The task: find the pressure at which TaNbO5 (C2/m) has a density of 6.27 g/cm³, to within 0.01 g/cm³. Each run is a PBEsol calculation in VASP. The choice is limited to 0, 2, 4 and 6 GPa, the only settings at which runs can be made.

A first run at 0 GPa gives 6.09 g/cm³.

Because pressure raises the density, a value that is too low points to 2 GPa. That run gives 6.15 g/cm³.

A linear estimate from the last two runs points to about 6.0 GPa, so we run at 6 GPa, the closest setting, and get 6.27 g/cm³.

This is within the tolerance, so the search stops here.